Searching sheets that contain platinum for a given band gap

Using rev-vdW-DF2 in VASP, we calculate the band gap of 11 sheets that contain platinum one after the other until one reaches 0.328 eV within 0.040 eV. The table below lists the mean nearest-neighbour distance for every candidate, taken from earlier calculations.

| candidate | form | mean nearest-neighbour distance (Å) |
|---|---|---|
| PdPt3S8 | 2 layers | 2.3950 |
| HfPtSe2S2 | 2 layers | 2.4830 |
| TiPtTe2Se2 | single layer | 2.5773 |
| Pt3Te3Se2S | single layer | 2.5960 |
| PtAsF | 5 layers | 2.3872 |
| Pt4Se7S | 2 layers | 2.4882 |
| TaPtTe2Se2 | 2 layers | 2.6041 |
| PdPtTeS | 2 layers | 2.4841 |
| Pt3Se4S2 | 2 layers | 2.4549 |
| PtSn2S6 | 2 layers | 2.4799 |
| PtSnS4 | 2 layers | 2.4358 |

The choice of the next candidate follows a trend seen in earlier results for sheets that contain platinum: a larger mean nearest-neighbour distance mostly comes with a smaller band gap.

1. The first candidate is TaPtTe2Se2, and its band gap comes out as 0.000 eV.
2. Too low a value calls for a smaller mean nearest-neighbour distance. With 2.5773 Å, TiPtTe2Se2 fits, and its calculation yields 0.000 eV.
3. Since the result falls short of the target, the next candidate has a smaller mean nearest-neighbour distance. We take Pt4Se7S (2.4882 Å) and find 0.303 eV.

This is the crystal the search looks for, and the search ends after three runs.